The question here is which of the 10 crystals that contain nitrogen comes to a longitudinal speed of sound of 7.223 km/s, to within 0.100 km/s. Calculations are done one candidate at a time, with PET-OMat-S in UPET 0.3.1. The candidates and their volumes per atom, as obtained in earlier calculations, are as follows:

<table>
<tr><th>candidate</th><th>structure</th><th>volume per atom (Å³)</th></tr>
<tr><td>Zr3MoN4</td><td>Cmmm</td><td>11.60</td></tr>
<tr><td>Sn3N4</td><td>P31c</td><td>17.38</td></tr>
<tr><td>Zr3Ti2N5</td><td>Immm</td><td>11.18</td></tr>
<tr><td>Ni4N</td><td>Pm-3m</td><td>10.31</td></tr>
<tr><td>TiNb2CN2</td><td>I4/mmm</td><td>10.89</td></tr>
<tr><td>Ta5NbN6</td><td>Cm</td><td>11.60</td></tr>
<tr><td>Ti2SiN</td><td>R-3m</td><td>12.65</td></tr>
<tr><td>AlGa2In5As2N6</td><td>Imm2</td><td>17.01</td></tr>
<tr><td>HfTi2NbN4</td><td>P2/m</td><td>10.50</td></tr>
<tr><td>Ta2WN3</td><td>P-6</td><td>11.33</td></tr>
</table>

Earlier results for crystals that contain nitrogen show that those with a larger volume per atom mostly have a lower longitudinal speed of sound, and this guided the choice of candidates.

1. Zr3Ti2N5 is calculated first and gives 8.078 km/s.
2. As the result exceeds the target, the next candidate has a larger volume per atom. Ti2SiN (12.65 Å³) yields 6.931 km/s.
3. To bring the value up, a candidate with a smaller volume per atom is needed. Zr3MoN4, whose volume per atom is 11.60 Å³, gives 7.279 km/s.

This crystal meets the target within the tolerance, and the search finished after three runs.